**RuGe (CsCl type): finding the thickness of a film with (110) faces that gives a target surface energy**

The aim is to find the thickness of a film with (110) faces at which the surface energy of RuGe (CsCl type) reaches 1.167 J/m², within 0.003 J/m². Calculations with PET-OMat-S in UPET are used to answer this. Runs can be performed at 4.3, 8.6, 12.9 and 17.2 Å, and at no settings in between.

At 4.3 Å, the first calculation gives a value of 1.335 J/m². The opening run sat at one end of the available settings, and the value it produced was too high. The remaining candidates all lie on one side, so 8.6 Å comes next. Its result is 1.190 J/m². The result moved toward the target without reaching it, and we continue to 12.9 Å, which yields 1.173 J/m². The direction was correct, but the step fell short. Continuing to 17.2 Å gives 1.165 J/m². That value is close enough to the target of 1.167 J/m², and no further runs are needed.